Our goal is a volume per atom of 31.230 Å³ for CdPbTe2 (R-3m), within 0.030 Å³, and the setting we can change is the strain along [0001] under uniaxial stress. We find it by running r2SCAN calculations in the unnamed code. To answer this, we work with a short list of settings: -2.4, -1.2, 0, +1.2 and +2.4 %. No other settings can be used for the runs.

The first run, at 0 %, gives 31.370 Å³. The value so far is too high. We know that stretching a crystal usually gives it more volume, so the next setting should lie on the side this points to. We try -2.4 %, which gives 31.122 Å³. If we draw a straight line through the last two results, it meets the target at roughly -1.4 %. We take the closest available setting, -1.2 %, and get 31.245 Å³. This is within the tolerance, so we stop. In total the search needed three runs.